### Pressure needed for the target volume per atom of Ti (hcp)

Using PET-MAD-S 1.6 in UPET, we search for the pressure at which the volume per atom of Ti (hcp) equals 15.920 Å³ within 0.090 Å³. The available settings are limited to 0, 3, 6, 9 and 12 GPa.

The first run, at 0 GPa, gives 17.446 Å³. So far the result is too high, and pressure lowers the volume per atom. The search therefore moves to 3 GPa, giving 16.914 Å³.

By a straight line through the last two points, the target lies near 8.6 GPa. At 9 GPa, the closest available, the result is 15.954 Å³. The target, 15.920 Å³, is met within tolerance. Search complete.